Using VASP 6.6.1 with PBEsol, we calculate the formation energy of 11 crystals that contain manganese, one at a time, looking for a value of -2.58 eV/atom within 0.06 eV/atom.

The table below lists the mean atomic mass of each candidate, which is already known.

```
candidate           mean atomic mass (u)
Mn2NiPt (P4/mmm)                    90.9
MnAg2F4 (I4/mmm)                    49.5
TiMnCu2S4 (I-42m)                   44.8
Mn2ZnSe4 (spinel)                   70.2
MnIn2CdCl6 (R3)                     61.0
La2MnCoSi2 (P-4m2)                  74.6
TaMn2 (P6_3/mmc)                    96.9
Sr2MnO4 (I4/mmm)                    42.0
Mn2CdCuSb2 (R3m)                    88.2
HfMn2 (P6_3/mmc)                    96.1
MnSbO3 (R3m)                        44.9
```

In earlier results for crystals that contain manganese, crystals with a higher mean atomic mass have usually had a higher formation energy. The search makes use of this trend.

Our first candidate, Mn2CdCuSb2, gives 0.32 eV/atom.

To bring the value down, we pick a crystal with a lower mean atomic mass: Sr2MnO4, at 42.0 u. This gives -2.57 eV/atom.

The target of -2.58 eV/atom is met within the tolerance, so this is the crystal we wanted.